The aim is to find, among 15 crystals that contain lithium, a crystal whose mean nearest-neighbour distance comes to 2.5336 Å within 0.0400 Å. The mean nearest-neighbour distance of one candidate at a time is calculated with PBE in CP2K.

Before any calculation of the target property, the mean atomic mass of every candidate was already available, as listed below.

```
candidate  structure  mean atomic mass (u)
Cs2LiInI6     P4/mmm                   115
Li2MnSn      Heusler                    47
LiRuF6           R-3                    28
LiZr2SbO6     P4/mmm                    41
LiYSO           P3m1                    36
LiInO2      I4_1/amd                    38
LiWO2           R-3m                    56
Li4NbO4         I4/m                    21
LiScS2          R-3m                    29
Li2TaVS6          R3                    44
SrLiIn3P4      P-43m                    63
LiCoO2        P6_3mc                    24
Li4VInO6          Cm                    24
Li2InPt        F-43m                    81
Li4YTaO6          C2                    33
```

Since earlier results for crystals that contain lithium show that those with a higher mean atomic mass mostly also have a larger mean nearest-neighbour distance, the mean atomic mass served as a guide in choosing the next candidate. The search starts with LiRuF6, whose mean nearest-neighbour distance comes out at 1.9163 Å. Being below the target, this calls for a higher mean atomic mass. The next candidate is therefore SrLiIn3P4, whose mean atomic mass of 63 u leads to 2.5997 Å. According to a linear estimate based on the last two results, a mean atomic mass of about 60 u should meet the target. Of the remaining candidates, LiWO2 lies closest at 56 u, and the calculation returns 2.0924 Å. For this search, the expected mean atomic mass lay between 56 u and 63 u, as indicated by the results so far and by the rule used to choose candidates. Since no untried candidate has a mean atomic mass in that window, the search was ended there. The closest value came from SrLiIn3P4, at 2.5997 Å.